What pressure brings the lattice parameter a of GaInSbP (P3m1) to 4.16 Å, within 0.01 Å? This was settled by calculations with PBEsol, using Quantum ESPRESSO. Calculations are restricted to the settings 0, 1.5, 3 and 6 GPa, and no others can be run.

At 0 GPa, the first run gave 4.22 Å. The run so far gave a value that is too high, and pressure usually shortens the lattice parameters. This points towards 1.5 GPa, which was run next and gave 4.19 Å.

A linear estimate from the last two runs puts the target at about 3.0 GPa, so the nearest setting available, 3 GPa, was used next. It gave 4.15 Å. With this result the target of 4.16 Å is reached within the tolerance, and the search was ended after three runs.